# Search among crystals of space group Fm-3m by bulk modulus

Among 11 crystals of space group Fm-3m, a crystal with a bulk modulus of 153.41 GPa within 7.00 GPa is sought. The bulk modulus is calculated for one candidate at a time, with SevenNet-0 in SevenNet. The volume per atom of each candidate is known from earlier calculations and is listed below.

| candidate | volume per atom (Å³) |
|---|---|
| SrTi2PbO6 | 12.40 |
| TiSnH6 | 12.67 |
| HfNbIr6 | 15.33 |
| MnNi6Pt | 11.64 |
| Sr2InPO6 | 11.86 |
| TiSnF6 | 19.91 |
| K2CoAgF6 | 15.22 |
| Ba2NaRuO6 | 14.61 |
| Li3Bi | 18.82 |
| TiTaPb2O6 | 13.18 |
| RbNa2BiI6 | 53.01 |

A trend is known from earlier results for crystals of space group Fm-3m: a larger volume per atom mostly goes with a lower bulk modulus. It is applied here to guide the choice. For RbNa2BiI6, the first candidate, a bulk modulus of 20.94 GPa is obtained. A smaller volume per atom is sought because the last value is too low. The candidate TiSnF6 (19.91 Å³) is taken and gives 43.68 GPa. As the last value lies below the target, Sr2InPO6, with a smaller volume per atom of 11.86 Å³, follows. It yields 155.94 GPa. This crystal is therefore the one sought, and the search ends after three runs.